We determine the biaxial strain in the (100) plane for which the density of Zr3TiO8 (C222) equals 4.69 g/cm³ within 0.01 g/cm³, and we do so by running rigid-ion Morse calculations in LAMMPS. Only the settings -2.25, -1.5, -0.75 and 0 % are open to us for calculations.

At 0 %, our first run yields 4.59 g/cm³.
So far the result is too low. We know that stretching a crystal usually lowers its density. This points to −0.75 %, which yields 4.62 g/cm³.
We fit a straight line to the last two runs and find the target at roughly −2.50 %. Running at −2.25 %, the nearest available setting, gives 4.69 g/cm³.
The result falls within the tolerance, so no further run is needed.